### Finding the biaxial strain in the (0001) plane that gives SiGe7 (P3m1) a desired density

Suppose we need the density of SiGe7 (P3m1) to be 4.760 g/cm³, within 0.007 g/cm³. Calculations with MACE-MPA-0 in MACE tell us which biaxial strain in the (0001) plane achieves this. Calculations are available only at the following settings: -1, -0.5, 0, +0.5 and +1 %.

Starting at 0 %, the result is 4.834 g/cm³. With the result too high, we can rely on a simple physical fact: stretching a crystal usually lowers its density. The setting that this suggests next is +0.5 %, and it gives 4.796 g/cm³.

A straight line through the last two runs reaches the target at about +0.97 %. The nearest available setting is +1 %, which gives 4.759 g/cm³. Since this agrees with 4.760 g/cm³ within the tolerance, the search is complete after three runs.